## Selecting a crystal with a target surface energy from films with (10-10) faces

From 14 films with (10-10) faces, a crystal with a surface energy of 2.45 J/m², within 0.09 J/m², was sought. Each candidate was calculated individually with PET-OMat-S in UPET. Values of the mean nearest-neighbour distance from earlier calculations are given for all candidates in the table that follows.

| candidate | crystal structure | film | mean nearest-neighbour distance (Å) |
|---|---|---|---|
| CoRh(10-10) | NiAs type | 9.1 Å | 2.512 |
| HfTi2N3(10-10) | P-3m1 | 10.6 Å | 2.058 |
| SiC(10-10) | NiAs type | 4.9 Å | 1.964 |
| Sr4Se3S(10-10) | R-3m | 3.8 Å | 2.845 |
| InP(10-10) | wurtzite | 14.6 Å | 2.550 |
| TiWN2(10-10) | P-3m1 | 9.8 Å | 2.048 |
| MgGaAu2(10-10) | P6_3/mmc | 3.8 Å | 2.700 |
| FeGe(10-10) | P6/mmm | 5.7 Å | 2.418 |
| RuRe(10-10) | R-3m | 6.3 Å | 2.608 |
| CdS(10-10) | wurtzite | 7.3 Å | 2.489 |
| Co(10-10) | P6_3/mmc | 8.6 Å | 2.438 |
| SnPb2Te2Se(10-10) | P-3m1 | 7.8 Å | 2.975 |
| Al2Cu(10-10) | CdI2 type | 7.5 Å | 2.497 |
| CrGeTe2(10-10) | P-3m1 | 14.4 Å | 2.820 |

Among films with (10-10) faces, earlier results showed that the surface energy was mostly lower where the mean nearest-neighbour distance was larger, and candidates were chosen accordingly. Starting with FeGe(10-10), we obtained 1.48 J/m². The result was too low, so a crystal with a smaller mean nearest-neighbour distance was chosen next: HfTi2N3(10-10), with a mean nearest-neighbour distance of 2.058 Å. It gave 2.43 J/m². With this result, the crystal that was looked for had been found.